# Matching a target volume per atom in Pt (fcc) by varying the share of Pt replaced by Au

The share of Pt replaced by Au is sought at which the volume per atom of Pt (fcc) reaches 16.153 Å³, within 0.100 Å³. This is answered by calculations with PBEsol in VASP. Only the settings 0, 25, 50, 75 and 100 % are available for runs.

The first run is made at 50 %. It gives 15.943 Å³. Too low a value is obtained. One run does not show the direction. A second run is therefore made at 25 %, with 15.469 Å³. That step led away from the target. The next run is made at 100 %, giving 16.998 Å³. The target lies between the results at 50 % and 100 %. So 75 % is tried next, between them. It gives 16.467 Å³. The target of 16.153 Å³ is bracketed by 50 % and 75 %. These settings are neighbours, so nothing lies between them. Neither result is within the tolerance. 50 % gives the closest value, 15.943 Å³. The estimate from a straight line between the two is about 60 %.

The runs are collected in the table below. They are given in the order in which they were carried out.

```
share replaced (%)  volume per atom (Å³)
50                                15.943
25                                15.469
100                               16.998
75                                16.467
```